Finding the biaxial strain in the (001) plane at which Cd2TeSe (P-4m2) reaches a target density

Calculations with PBEsol in VASP 6.6.1 are used to find the biaxial strain in the (001) plane at which the density of Cd2TeSe (P-4m2) equals 5.67 g/cm³ within 0.01 g/cm³. Only the settings 0, +1, +2 and +3 % are available for calculation, and no values in between can be run.

Starting at 0 %, the result is 5.75 g/cm³. It is known that stretching a crystal usually lowers its density. Because the current value is too high, the next run used +1 % and obtained 5.72 g/cm³. By a straight line through the last two runs, the target lies at about +2.7 %. Taking the nearest setting, +3 %, the result is 5.67 g/cm³. Since the result is within the tolerance, the search ends.

The following table gathers these runs in the order in which they were made.

```
strain (%)  density (g/cm³)
0                      5.75
1                      5.72
3                      5.67
```